This search goes through 9 crystals that contain silicon to find a shear modulus of 43.55 GPa, within 3.00 GPa. We calculate the shear modulus with PET-MAD-S 1.6 in UPET for one crystal at a time. The table below lists the volume per atom of every candidate, taken from earlier calculations.

```
candidate,volume per atom (Å³)
Si4SnC5 (P3m1),11.5
HfTiIr2Si4 (Pm),14.9
Si5Ge6Sn (C2),22.5
Hf2TiVSi8 (Cm),14.8
LaSiGe (I-4m2),22.4
NaSr2SiCl (P4mm),42.3
SiSn3C4 (P-43m),14.5
Si2Sn (Imma),24.6
LaYSi (I4/mmm),27.8
```

Earlier results for crystals that contain silicon show that those with a larger volume per atom mostly have a lower shear modulus, and this guides the choice of the next candidate.

For Hf2TiVSi8, the first candidate, the calculated shear modulus is 93.23 GPa. Too high, so we pick a crystal with a larger volume per atom, namely Si2Sn at 24.6 Å³. It yields 37.70 GPa. A linear estimate gives a volume per atom of about 23.6 Å³. Si5Ge6Sn comes nearest among the remaining candidates, with 22.5 Å³, and its result is 42.69 GPa. That matches the target of 43.55 GPa, and the search stops after three runs.